# Selection by shear modulus within a set of crystals that contain phosphorus

We look for a crystal among 9 crystals that contain phosphorus whose shear modulus is 75.20 GPa, to within 2.00 GPa. Each candidate is calculated in turn, using r2SCAN in VASP. The table below gives the formation energy of each candidate, taken from earlier calculations.

| candidate | structure | formation energy (eV/atom) |
|---|---|---|
| In4As3P | Amm2 | −0.38 |
| B4AsP3 | Amm2 | −0.38 |
| BaNbPO2 | P4/mmm | −2.09 |
| InP | zinc blende | −0.37 |
| In2AsP | P4/mmm | −0.11 |
| Ga4AsP3 | I-42m | −0.50 |
| Cu3PSe4 | P-43m | −0.18 |
| In2SbP | P-4m2 | −0.25 |
| ThP | CsCl type | −1.30 |

Among crystals that contain phosphorus, a higher formation energy mostly goes with a lower shear modulus. The search uses this rule to choose the next candidate. The search begins with Ga4AsP3, which gives a shear modulus of 55.36 GPa. The result falls short of the target. So we choose ThP, whose formation energy is lower at −1.30 eV/atom. Its result is 39.51 GPa. Contrary to expectation, ThP moved the result away from the target. The formation energy is only a rough guide. With the value below the target, BaNbPO2 is tried next for its lower formation energy of −2.09 eV/atom. The result is 75.71 GPa. The tolerance is met by this crystal. The search took three runs in total.